# Determination of the pressure that yields a target lattice parameter a in TiTa2NbO8 (Immm)

This section determines the pressure at which the lattice parameter a of TiTa2NbO8 (Immm) equals 5.865 Å to within 0.002 Å, using PBEsol calculations in SIESTA. Only the settings 0, 2, 4 and 6 GPa are accessible to the calculations.

The search begins at 0 GPa, where the value is 5.911 Å.

The current value is too high. It is known that pressure usually shortens the lattice parameters. The search therefore moves to 4 GPa, which yields 5.879 Å.

A straight line through the last two runs reaches the target at about 5.7 GPa. The nearest available setting, 6 GPa, gives 5.864 Å.

Since this is within the tolerance, the search terminates here, having required three runs.